Among 9 crystals with the half-Heusler structure, the aim is a maximum zone-centre phonon frequency without LO shift of 216.02 cm⁻¹ within 4.00 cm⁻¹. Candidates are calculated one after another with HSE06 in VASP 6.6.1. For each candidate, earlier calculations provide the bulk modulus:

```
candidate	bulk modulus (GPa)
TaIrSn	204
TaIrGe	221
NbRuP	227
NbRuBi	175
TiIrSb	173
NbRuAs	212
HfIrSb	176
ZrIrSb	169
TaIrSi	237
```

Guiding the choice is a trend seen in earlier results for crystals with the half-Heusler structure: a higher bulk modulus mostly goes with a higher maximum zone-centre phonon frequency without LO shift.

The first candidate is HfIrSb, with a maximum zone-centre phonon frequency without LO shift of 182.20 cm⁻¹. Since the result is too low, the next candidate has a higher bulk modulus. TaIrSn, with 204 GPa, gives 202.34 cm⁻¹. Linear estimate from the last two results: a bulk modulus of about 223 GPa. Nearest among those left is TaIrGe with 221 GPa. Its result is 215.30 cm⁻¹. The target of 216.02 cm⁻¹ is met within the tolerance by this crystal, and no further candidates are needed.